Finding the strain along the line at right angles to a shortest lattice vector under uniaxial stress at which ZrHfSe4 (single layer) reaches a given mean nearest-neighbour distance

At which strain along the line at right angles to a shortest lattice vector under uniaxial stress would the mean nearest-neighbour distance of ZrHfSe4 (single layer) come to 2.686 Å, within 0.001 Å? This was determined by MACE-MPA-0+D3(BJ) calculations in MACE. Runs were possible only at the following settings: -2.4, -1.2, 0, +1.2 and +2.4 %.

The search began at 0 %, which gave 2.681 Å. Because stretching a crystal usually moves its atoms apart, a result that was too low indicated which side to search next. The workflow ran +1.2 % and obtained 2.686 Å. The tolerance was met at this point, and the search ended.